At what pressure is the volume per atom of ZnSnO3 (R32) equal to 11.215 Å³, within 0.060 Å³? We answer with PBEsol runs in GPAW. Only the settings 0, 5, 10 and 15 GPa can be used for runs.

Start at 5 GPa: the result is 11.048 Å³.

With the value too low and given that pressure lowers the volume per atom, the search moves to 0 GPa. Result: 11.354 Å³. Neither 0 GPa nor 5 GPa is within the tolerance, although 11.215 Å³ lies between their results. Of the two, 0 GPa is closer, with 11.354 Å³. Straight-line interpolation puts the target at about 2.3 GPa.